Screening of crystals of space group P2_1/m for minimum direct gap

Which of 10 crystals of space group P2_1/m has a minimum direct gap of 7.33 eV, within 0.20 eV? The minimum direct gap is calculated for one candidate at a time with HSE06@PBE in GPAW 26.7.0. All structures are those obtained by prior relaxation with PBEsol. The mean atomic mass of each candidate is already known:

| candidate | mean atomic mass (u) |
|---|---|
| CsPH2O4 | 28.74 |
| AgBi2S3Cl | 93.92 |
| BaSrI2F2 | 86.12 |
| ZrHfS4 | 66.33 |
| GeSO3 | 30.54 |
| BaSeS3 | 62.50 |
| RbHS | 39.51 |
| RbSO2F | 33.70 |
| CaPbF4 | 53.88 |
| Cs2HfS3 | 90.08 |

In earlier results for crystals of space group P2_1/m, those with a higher mean atomic mass mostly showed a smaller minimum direct gap. Candidates are chosen with this in mind. The first calculation, of RbSO2F, yields 5.73 eV. Too low, so the search turns to a lower mean atomic mass, choosing CsPH2O4 (28.74 u), which gives 7.30 eV. This crystal meets the criterion, and the search concludes after two runs.